Target: a maximum zone-centre phonon frequency without LO shift of 1021.13 cm⁻¹ within 1.00 cm⁻¹ for Si3N4 (P6_3/m). Variable: strain along [0001] under uniaxial stress. Calculations: PBE, VASP. The admissible settings are 0, +0.75, +1.5 and +2.25 %, and no others.

Starting at 0 %: 1027.45 cm⁻¹. Since the first run already sat at an end of the range and came out too high, every remaining candidate lies on one side of it. Next: +0.75 %. Result: 1020.79 cm⁻¹. The result lies within the tolerance around the target 1021.13 cm⁻¹. The search stops after two runs. Interpolating between the runs gives about +0.712 % for exactly 1021.13 cm⁻¹.